**Screening of crystals of space group Fdd2 for a chosen band gap**

Among 11 crystals of space group Fdd2, one with a band gap of 2.08 eV, within 0.08 eV, was sought by calculating candidates in sequence with VASP and PBEsol.

Earlier calculations give the mean nearest-neighbour distance for every candidate, as shown below.

```
candidate  mean nearest-neighbour distance (Å)
ZnPCN                                    1.531
Mn3O4                                    1.909
TaNb2P3                                  2.515
WSiGe                                    2.621
TiAl4W                                   2.637
As2Se5                                   2.374
Nb2Te2O9                                 1.874
VSiGe                                    2.502
Bi2O3                                    2.203
BaSbBr                                   3.072
V2Te2O9                                  1.786
```

In earlier results for crystals of space group Fdd2, those with a larger mean nearest-neighbour distance mostly had a smaller band gap. I relied on this when choosing the next candidate.

A first calculation for WSiGe gave 0.00 eV.

As the result was below the target, the next candidate needed a smaller mean nearest-neighbour distance. V2Te2O9, with 1.786 Å, gave 2.09 eV.

Its value matches the target of 2.08 eV within the tolerance, so this is the crystal I was looking for.